The task is to find the pressure that puts the density of GaS (R-3m) at 4.208 g/cm³, with a tolerance of 0.040 g/cm³. We calculate with HSE06+D3, using VASP 6.6.1. The available settings are 0, 1, 2 and 4 GPa. There are no runs at any other setting.

First run, at 4 GPa: 4.284 g/cm³. Current value: too high. The physics says that pressure raises the density, so the next setting is 2 GPa, and it yields 4.101 g/cm³. The search ends without a match. The target of 4.208 g/cm³ falls between the results for 2 GPa and 4 GPa, which are neighbours, but both miss the tolerance. 4 GPa comes closest with 4.284 g/cm³. Interpolating linearly gives about 3.2 GPa for the target.